Which of 8 crystals that contain zinc has a minimum direct gap of 1.07 eV, within 0.03 eV, is determined with PBEsol in VASP 6.6.1, the minimum direct gap being calculated for one candidate at a time. All calculations were performed on structures relaxed with r2SCAN. The table below gives the mean atomic mass, which is known beforehand for each candidate.

```
candidate     structure  mean atomic mass (u)
InGaZnO4            R3m                  44.8
Ti2ZnGeO6            R3                  33.0
Zn5HgSe2S4           Cm                  67.8
Zn2Ge2AsP3           C2                  55.5
Mg3Zn2Cd3Se8         Pm                  73.3
Mg3Zn2Cd3Te8         Pm                  97.6
ZnF2             rutile                  34.5
Mg3Zn2Cd3S8          Pm                  49.8
```

It is known from earlier results for crystals that contain zinc that the minimum direct gap is mostly smaller when the mean atomic mass is higher. The search is directed accordingly.

As the first candidate, Mg3Zn2Cd3S8 is calculated, and its minimum direct gap comes out as 1.79 eV. The value lies above the target. The next candidate, Zn5HgSe2S4, has a higher mean atomic mass (67.8 u) and yields 0.80 eV. The last two results, joined by a straight line, suggest a mean atomic mass of about 62.9 u. Among those left, Zn2Ge2AsP3 (55.5 u) is closest, and it gives 1.05 eV. This crystal is therefore the one sought, and the search is ended.